Which of these 13 crystals that contain niobium has a density of 5.441 g/cm³, give or take 0.200 g/cm³? One candidate at a time, PBE calculations in GPAW answer that. Below is the mean atomic mass of each candidate, which is known in advance.

| candidate | structure | mean atomic mass (u) |
|---|---|---|
| TaNbC2 | R3m | 74 |
| Ta3NbO10 | Amm2 | 57 |
| SrCaNb2O6 | P4/mmm | 41 |
| ZrTiNb2Si4 | Pmm2 | 55 |
| TiNbGe2 | Cmmm | 72 |
| NbPd3 | I4/mmm | 103 |
| NbInO4 | Pban | 45 |
| HfNbSiC | P4/mmm | 78 |
| NbAg | P4/nmm | 100 |
| NbAg3S4 | P-43m | 68 |
| ZrNbC | P3m1 | 65 |
| Li2ScNbRh4 | R-3m | 70 |
| NaLiNbPS6 | R3 | 35 |

Earlier results for crystals that contain niobium show that those with a higher mean atomic mass mostly have a higher density, which helps guide the choice.

A first run on ZrNbC yields 7.047 g/cm³. Too high. Moving to a lower mean atomic mass, the next candidate is ZrTiNb2Si4 at 55 u, giving 5.614 g/cm³. With that, the search is over, since this crystal meets the target within tolerance.